# A search of crystals of space group I4/mmm by elastic constant C13

There are 11 crystals of space group I4/mmm to choose from. The target is an elastic constant C13 of 56 GPa, with a tolerance of 6 GPa. The candidates are calculated one after another with PBEsol in the unnamed plane-wave code.

The table below lists the formation energy of each candidate. These values come from earlier calculations.

| candidate | formation energy (eV/atom) |
|---|---|
| Na5BrCl4 | −1.811 |
| Hf2TiC3 | −0.928 |
| ZrV2C3 | −0.474 |
| LiAu8 | −0.157 |
| Ta2AgRu | 0.073 |
| Al3Fe4 | −0.219 |
| TaNb2 | −0.007 |
| Ba8As4H2O | −1.202 |
| Ti2GaCu | −0.332 |
| K5Ba2Sb3 | −0.596 |
| TiMo8 | −0.089 |

We use a trend to guide the search. For crystals of space group I4/mmm, earlier results link a higher formation energy to a higher elastic constant C13 in most cases.

The first candidate is TaNb2. Its elastic constant C13 comes out as 147 GPa. The value lies above the target. A crystal with a lower formation energy is therefore next. This is Ba8As4H2O, at −1.202 eV/atom. The result is 19 GPa. Following a linear estimate, the target should lie at a formation energy of about −0.857 eV/atom. No remaining crystal is closer to this than Hf2TiC3, at −0.928 eV/atom. Its result is 106 GPa. After three runs, no matching crystal was found. The search rule and the earlier results set the expected formation energy between −1.202 eV/atom and −0.928 eV/atom. However, no untried candidate has a formation energy in this interval. The nearest result belongs to Ba8As4H2O, with a value of 19 GPa.